Which thickness of a film with (10-10) faces brings the net spin moment per atom of CrSb (NiAs type) to 1.511 μB, within 0.003 μB? Calculations with r2SCAN+rVV10, done in VASP, settle this. These calculations start from structures relaxed with another method, PBEsol. The choice of setting is limited to 3.4, 6.8, 10.3 and 13.7 Å.

At 3.4 Å, the first run gives 1.598 μB. The first run used a setting at one end of the range. Its value was too high. Only settings on one side remain. The next run uses 6.8 Å. It gives 1.533 μB.

Right direction, too short a step. Next run further on, at 10.3 Å: 1.518 μB. The value moved toward the target but did not reach it. So the run at 13.7 Å goes further. It gives 1.510 μB. This is within the tolerance. The search ends.